Among 12 crystals of space group Imm2 that contain phosphorus, which reaches a minimum optical phonon frequency of 42.1 cm⁻¹ to within 5.0 cm⁻¹? Calculations with VASP at the PBEsol level, one crystal at a time, decide it.

From earlier calculations, the candidates have the following mean nearest-neighbour distances:

```
candidate    mean nearest-neighbour distance (Å)
GaIn2SbP2                                  2.468
Al4GaP5                                    2.365
Al2InP3                                    2.390
TaNbP2                                     2.513
AlIn2AsP2                                  2.441
Al3SbAsP                                   2.468
GaSb2P3                                    2.498
Al3In2As3P2                                2.458
Al3PN2                                     1.974
GaIn4As4P                                  2.565
B3SbP2                                     1.994
Al2Ga3As2P3                                2.385
```

Earlier results show that, for crystals of space group Imm2 that contain phosphorus, the minimum optical phonon frequency is mostly lower when the mean nearest-neighbour distance is larger. This guides which candidate comes next.

We start with B3SbP2, which gives 171.9 cm⁻¹. Above the target, hence GaSb2P3 next, whose mean nearest-neighbour distance of 2.498 Å is larger. Result: 66.5 cm⁻¹. Since the value is too high, we pick GaIn4As4P with its larger mean nearest-neighbour distance (2.565 Å) and obtain 43.5 cm⁻¹. This lies close enough to the target of 42.1 cm⁻¹, which makes this crystal the answer.